Finding a crystal with a set bulk modulus among crystals that contain arsenic

The question was which of 15 crystals that contain arsenic has a bulk modulus of 24 GPa, within 3 GPa. We calculated the bulk modulus for one candidate at a time with MACE-MPA-0 in MACE. Each candidate's mean nearest-neighbour distance had been calculated earlier. These values are given below.

| candidate | structure | mean nearest-neighbour distance (Å) |
|---|---|---|
| EuGaRu2As | I4mm | 2.610 |
| YScAsTe | Cm | 2.820 |
| La4AsN3 | Pm-3m | 2.782 |
| K4ZnAsP | R3m | 2.867 |
| BeGeAsP | R3m | 2.247 |
| Sr2Pb2As3Cl3 | Cm | 2.873 |
| In3As2P | Pmm2 | 2.626 |
| In3AsPN | P3m1 | 2.394 |
| K2TaAsO6 | Fm-3m | 2.074 |
| In5AsP4 | R3m | 2.593 |
| Ge3As4 | P31c | 2.477 |
| Al2GaBAs4 | Pmm2 | 2.359 |
| Al3Ga4As7 | Cm | 2.477 |
| La4Zn8AsP3C4 | I4mm | 2.314 |
| Ga6BiSbAs4 | Pmn2_1 | 2.541 |

We used a trend from earlier results for crystals that contain arsenic: those with a larger mean nearest-neighbour distance mostly have a lower bulk modulus.

First calculated was La4Zn8AsP3C4, with a bulk modulus of 86 GPa. The value was above the target. We moved to a larger mean nearest-neighbour distance and took La4AsN3 (2.782 Å), which gave 96 GPa. The result of La4AsN3 moved away from the target despite its mean nearest-neighbour distance, so the rule of thumb did not hold here. We continued. Since the result was too high, we chose Sr2Pb2As3Cl3, with a larger mean nearest-neighbour distance (2.873 Å). Its result was 23 GPa. That matched the target of 24 GPa, and no further crystals were checked.